Which of 15 films that contain silicon has an electron affinity of 3.53 eV, within 0.06 eV? The electron affinity is calculated with r2SCAN in VASP 6.6.1, one candidate at a time. The geometries come from an earlier relaxation with PBEsol. The table lists the band gap of every candidate, taken from earlier calculations.

```
candidate           crystal structure                              film  band gap (eV)
SnGeSiC(11-20)                   P3m1                             7.4 Å           0.47
SiC(110)                  zinc blende                  12.3 Å, H-capped           2.19
Si3GeSn2(100)                    Imm2                   8.2 Å, H-capped           1.11
ZrSiN2F2(010)                       –             7 Å, F at the surface           3.15
SiGe(110)                 zinc blende                  11.8 Å, H-capped           1.21
SiGe2H(001)                         –  10 Å, H-capped, H at the surface           1.23
Hg5Si2Ge3S5(11-20)                  –            9 Å, Si at the surface           0.72
Si3Ge2(001)                      C2/m                  16.0 Å, H-capped           1.18
ZrSiSO3(110)                        –             9 Å, S at the surface           2.47
Si2Sn(010)                       Imm2                  18.4 Å, H-capped           0.68
Si2GeSnC2(010)                     Cm                             3.4 Å           1.58
SiSn(11-20)                      P3m1                   6.4 Å, H-capped           1.68
SiGe4Sn(11-20)                   P3m1                   4.1 Å, H-capped           2.14
La2Si3N4O3(100)               P-42_1m                             7.8 Å           2.09
Si3SnC4(11-20)                   P3m1                             8.0 Å           0.72
```

The choice is guided by earlier results for films that contain silicon: where the band gap is larger, the electron affinity is mostly smaller. The first candidate is SiGe4Sn(11-20). Its electron affinity comes out at 2.97 eV. That is too low, so a crystal with a smaller band gap is next: SiSn(11-20), at 1.68 eV. It gives 3.19 eV. Joining the last two results by a straight line points to a band gap of about 0.97 eV. Among the rest, Si3GeSn2(100), at 1.11 eV, is closest. Its result is 3.53 eV. This crystal is the one looked for, found after three runs.